Search over strain along [1-100] under uniaxial stress for a chosen effective electron mass in K2CaC2O6 (R-3m)

This section records a search for the strain along [1-100] under uniaxial stress that brings the effective electron mass of K2CaC2O6 (R-3m) to 1.17 mₑ, with a tolerance of 0.01 mₑ. All runs use PBEsol+D3 in SIESTA 5.4.2. Calculations are available only at the following settings: 0, +1.5, +3 and +4.5 %.

Starting at 0 %, the result is 1.28 mₑ.

With the first value too high at an end of the available range, all remaining settings lie on one side of it. Next comes +1.5 %, at which the result is 1.24 mₑ.

A straight line through the last two runs reaches the target at about +4.1 %. The nearest available setting is +4.5 %, which gives 1.12 mₑ.

A linear estimate based on the last two runs gives about +3.3 %. Taking the nearest available setting, +3 %, the result is 1.17 mₑ.

That is close enough to 1.17 mₑ, and no further runs are made. In total four runs were needed.